## The share of Nb replaced by V needed for a target lattice parameter a in NbC (rock salt)

This search looks for the share of Nb replaced by V at which the lattice parameter a of NbC (rock salt) hits 3.0231 Å to within 0.0100 Å, using PET-MAD-S 1.6 as implemented in UPET 0.3.1. The setup allows runs at 0, 33.3, 66.7 and 100 % and at nothing in between.

At 100 % the result is 2.9310 Å. With the first run at an end of the range and its value too low, there is just one side left to search. Next in line is 33.3 %, giving 3.1055 Å.

From the last two runs, a straight line predicts the target at roughly 65 %. The nearest setting on offer is 66.7 %. It yields 3.0279 Å. That meets the target of 3.0231 Å within the tolerance, so no further runs are needed.